# Shear strain between [1-100] and [11-20] and the band gap of GaAlSb2 (R3m)

This section records a search for the shear strain between [1-100] and [11-20] at which the band gap of GaAlSb2 (R3m) equals 0.18 eV to within 0.01 eV. All runs used PBEsol in the unnamed code. My runs can be set up at 0, +1.12, +2.25 and +3.38 % and nowhere else.

The first run, at 0 %, gives 0.29 eV. At the extreme setting used first, the result was too high. I therefore turned to the remaining side and ran +2.25 %, which gives 0.21 eV. A straight line through the last two runs reaches the target at about +3.1 %. The nearest setting available is +3.38 %, which gives 0.18 eV. I accepted this value, since it lies within the tolerance, and made no further runs.